**NiGe (Pnma): the biaxial strain in the (010) plane needed for a wanted volume per atom**

Question: what biaxial strain in the (010) plane gives NiGe (Pnma) a volume per atom of 13.229 Å³, within 0.010 Å³? The runs below use PET-OMAD-S as implemented in UPET 0.3.1. Runs are available at -1, 0, +1 and +2 % and at no other settings.

My first run is at 0 %. It gives 13.104 Å³. My current result is too low, and stretching a crystal usually gives it more volume. I therefore chose +2 % and obtained 13.224 Å³. This result lies within the tolerance of the target, and I stop after two runs.